At which pressure does the density of InAuPd2 (Heusler) come to 13.856 g/cm³, within 0.030 g/cm³? We answer this with LDA calculations in GPAW 26.7.0. Runs are available at 0, 2.5, 5 and 10 GPa and at no other setting.

The first run, at 0 GPa, gives 13.667 g/cm³.

The value so far is too low. Since pressure raises the density, the search moves to 2.5 GPa, which gives 13.849 g/cm³. The value is close enough to the target, so the search concludes after two runs.